# Searching crystals of space group R3 for a crystal of given minimum optical phonon frequency

Out of 12 crystals of space group R3, which has a minimum optical phonon frequency of 262.75 cm⁻¹, within 4.00 cm⁻¹? I computed candidates one after another with PET-OMat-S+D3(BJ) in UPET. Here are the candidates with their bulk modulus, taken from earlier calculations:

```
candidate      bulk modulus (GPa)
Sr2CaGa3Si3H3                  57
Li2TiWO6                      128
Li2ZrSeO6                     140
AlGa4InN6                     169
Sn3SeS5                        28
Ge3Sn3N8                      120
Li2ZrWO6                      123
Sn3Se4S2                       34
TiPbBr6                        13
Li2WSnO6                      135
VAl3O6                        227
Sc2AlN3                       151
```

The choice uses a trend from earlier results for crystals of space group R3: where the bulk modulus is higher, the minimum optical phonon frequency is mostly higher too.

1. Starting with Ge3Sn3N8: 86.50 cm⁻¹.
2. Fell short. Next, VAl3O6, whose bulk modulus is higher at 227 GPa, gives 261.54 cm⁻¹.

This crystal fits, so the search stops.